Which of 14 crystals that contain lithium has a band gap of 3.6 eV, to within 0.2 eV? Candidates are calculated one after another with mBJ in VASP. The crystal structures had been relaxed with r2SCAN before these calculations were performed.

For all candidates, the mean atomic mass is available in advance, as shown below.

| candidate | structure | mean atomic mass (u) |
|---|---|---|
| NaLiSb2Se4 | Pmm2 | 73.7 |
| Li7SbO6 | R3 | 19.0 |
| LiAuTe4 | P2/c | 119.1 |
| NaLiY2Te4 | Cm | 89.8 |
| Li7BiO6 | R3 | 25.3 |
| BaLiLaTeO6 | F-43m | 50.7 |
| NaLiY2S4 | C2/m | 42.0 |
| Li4GeCO6 | C2 | 17.4 |
| LiCdAgSiS4 | I-4 | 47.9 |
| LiTaO3 | R3c | 47.2 |
| Li4ZrTiO6 | C2 | 21.9 |
| NaLiY2S4 | P1 | 42.0 |
| Li4Ta3NbO12 | R3 | 42.8 |
| Li2AlInTe4 | I-4 | 83.3 |

The search is guided by earlier results for crystals that contain lithium: in these, a higher mean atomic mass is mostly accompanied by a smaller band gap.

LiAuTe4 is taken as the starting candidate, and its band gap is found to be 0.5 eV.

This lies below the target. With its lower mean atomic mass of 73.7 u, NaLiSb2Se4 is calculated next and gives 0.4 eV.

The calculation for NaLiSb2Se4 does not follow the rule of thumb, as the result moves away from the target. Other factors besides the mean atomic mass therefore play a part, and further candidates are examined. With the value too low, Li4ZrTiO6 is chosen next for its lower mean atomic mass of 21.9 u. The calculation returns 4.1 eV.

A linear estimate from the two most recent results places the target near a mean atomic mass of 28.9 u. The closest remaining candidate is Li7BiO6 (25.3 u), which yields 3.6 eV.

This crystal therefore meets the target of 3.6 eV within the tolerance and is the one sought.